# Searching crystals of space group P3m1 that contain sulfur for a wanted band gap

Task: among 10 crystals of space group P3m1 that contain sulfur, find one with a band gap of 1.68 eV, within 0.06 eV. Each candidate is calculated separately with PBE+D3(BJ) in GPAW. Before these calculations, the structures had been relaxed with another method, PBEsol. Each candidate's mean atomic mass is given below. It does not need to be calculated:

| candidate | mean atomic mass (u) |
|---|---|
| Zn6BeHgS8 | 53.65 |
| Zn2CdSe2S | 72.20 |
| Mg6Cd2Se3S5 | 47.99 |
| CdHgSeS | 106.01 |
| CdHgTeS | 118.16 |
| Cd2SeS | 83.96 |
| LuCuS2 | 75.66 |
| ZnCd7S8 | 69.30 |
| Zn3Se2S | 64.36 |
| MgZn2CdS4 | 49.46 |

Earlier results for crystals of space group P3m1 that contain sulfur show that those with a higher mean atomic mass mostly have a smaller band gap, and this guides the choice.

Starting with ZnCd7S8, the result is 1.23 eV.

Since the result is too low, we pick a crystal with a lower mean atomic mass, namely MgZn2CdS4 (49.46 u), and get 1.71 eV.

Here the search ends, since this is the crystal we wanted.